I searched 12 crystals that contain phosphorus for a band gap of 1.207 eV, with a tolerance of 0.070 eV, calculating one candidate at a time with HSE06+D3(BJ) in VASP. The crystal structures come from a prior PBE relaxation.

For each candidate I already had the mean atomic mass, shown in this table.

```
candidate           mean atomic mass (u)
GaP (zinc blende)                  50.35
AlInAsP (R3m)                      61.92
Al2In2AsP3 (R3m)                   56.43
GaInP2 (P-4m2)                     61.62
In5As2P3 (R3m)                     81.69
AlIn5As4P2 (Cm)                    80.23
InP (zinc blende)                  72.90
GaIn2P3 (I-4m2)                    65.38
NaAgBi2P4Se12 (P1)                 81.02
In3AsP2 (C222_1)                   80.22
AlP (zinc blende)                  28.98
In4As3P (Cm)                       89.38
```

I chose the next candidate using a trend from earlier results: for crystals that contain phosphorus, a higher mean atomic mass mostly means a smaller band gap. I started with In5As2P3, which gives 0.623 eV. To bring the value up, GaIn2P3 is chosen for its lower mean atomic mass (65.38 u). Result: 1.483 eV. Linearly, the last two results point to a mean atomic mass of about 70.61 u. The nearest remaining crystal is InP with 72.90 u. It comes out at 1.222 eV. So this crystal is the answer, after three runs.